## Search among crystals of four elements for a target formation energy

A crystal with a formation energy of −1.200 eV/atom, within 0.090 eV/atom, is sought among 12 crystals of four elements. One candidate at a time is calculated with PBE in CP2K. The table gives the known mean atomic mass for every candidate.

| candidate | structure | mean atomic mass (u) |
|---|---|---|
| InSbS2O2 | Cmmm | 55.4 |
| HfSi2GeO8 | R3m | 36.3 |
| VWMoSi6 | Fmm2 | 55.5 |
| Ga5InAs5P | P3m1 | 72.4 |
| Zr2InTlO6 | Amm2 | 59.8 |
| Na3PH6O7 | R3 | 12.8 |
| ScTaGa2Si2 | C2 | 70.3 |
| Na2Nb2Te3O3 | R3m | 66.3 |
| MgZnSn2O6 | Pmc2_1 | 42.3 |
| GeAs2Te2S2 | Imm2 | 77.4 |
| Ba2HfMnO6 | P4/mmm | 60.4 |
| ZnHgSiSe4 | I-4 | 87.1 |

For crystals of four elements, earlier results link the mean atomic mass to the formation energy. Those with a higher mean atomic mass mostly have a higher formation energy. The search makes use of this trend. Candidate 1 is Ba2HfMnO6. Its formation energy is −2.792 eV/atom. The result is below the target. A higher mean atomic mass is chosen next: ZnHgSiSe4, with 87.1 u, which gives −0.450 eV/atom. A straight line through the last two results puts the target at a mean atomic mass of about 78.5 u. Of the remaining candidates, GeAs2Te2S2 comes nearest, with 77.4 u. It gives 0.035 eV/atom. Contrary to the expected trend, GeAs2Te2S2 lies further from the target. The mean atomic mass alone does not decide the outcome. Since the value is too high, Na2Nb2Te3O3 is taken next for its lower mean atomic mass of 66.3 u. The result is −1.187 eV/atom. This crystal meets the target within the tolerance. The search is complete.